Tuning the mean nearest-neighbour distance of BaSrTi2O6 (P4/mmm) by biaxial strain in the (001) plane

The aim is to find the biaxial strain in the (001) plane at which the mean nearest-neighbour distance of BaSrTi2O6 (P4/mmm) reaches 2.135 Å, within 0.001 Å. This is determined with r2SCAN calculations in VASP. Runs are available at -0.8, 0, +0.8 and +1.6 % and at no intermediate or further settings.

The first calculation is done at 0 % and gives 2.130 Å.

So far the result is too low. From physics, stretching a crystal usually moves its atoms apart. Accordingly, +0.8 % was run next, and it gave 2.135 Å. This is within the tolerance, so the search ends after two runs.